**Finding a wanted minimum direct gap within crystals of two elements**

The target was a minimum direct gap of 5.61 eV, within 0.20 eV, among 10 crystals of two elements. Calculations used PBE+D3(BJ) in CP2K, one candidate at a time. The geometries came from an earlier relaxation with PBE.

For all candidates, the mean atomic mass was known beforehand:

<table>
<tr><th>candidate</th><th>mean atomic mass (u)</th></tr>
<tr><td>SrS (rock salt)</td><td>59.8</td></tr>
<tr><td>La2O3 (P-3m1)</td><td>65.2</td></tr>
<tr><td>Li3As (P6_3/mmc)</td><td>23.9</td></tr>
<tr><td>SiO2 (I-4)</td><td>20.0</td></tr>
<tr><td>Al2O3 (R-3c)</td><td>20.4</td></tr>
<tr><td>ZnS (zinc blende)</td><td>48.7</td></tr>
<tr><td>InP (zinc blende)</td><td>72.9</td></tr>
<tr><td>SiO2 (Cc)</td><td>20.0</td></tr>
<tr><td>SnC (wurtzite)</td><td>65.4</td></tr>
<tr><td>ZnS (P3m1)</td><td>48.7</td></tr>
</table>

Earlier data on crystals of two elements linked a higher mean atomic mass with a smaller minimum direct gap in most cases. This relation, limited to crystals of two elements, directed the search.

The first candidate was Li3As, with a calculated minimum direct gap of 1.86 eV. Below target, so the search moved to a lower mean atomic mass: SiO2 (I-4) (20.0 u) gave 5.64 eV. This crystal met the target, so the search stopped here.